I searched for the share of In replaced by Ga at which the elastic constant C12 of AlIn3O6 (R3) comes to 141.9 GPa, with a tolerance of 1.0 GPa, running MACE-MPA-0 in MACE. I can only run the calculations at 0, 33.3, 66.7 and 100 %, so the answer has to come from one of those settings.

At 0 % the first calculation gives 138.8 GPa. A run at one limit of the range gave a value that is too low. The search can only move inward from there. Next comes 66.7 %, with a result of 152.4 GPa.

The results at 0 % and 66.7 % are on either side of the target, so I picked 33.3 % in between and got 146.1 GPa. Neither 0 % nor 33.3 % is within the tolerance, although 141.9 GPa lies between their results and there is no setting in between. 0 % is the closest, giving 138.8 GPa. Linear interpolation gives about 14 % for the target.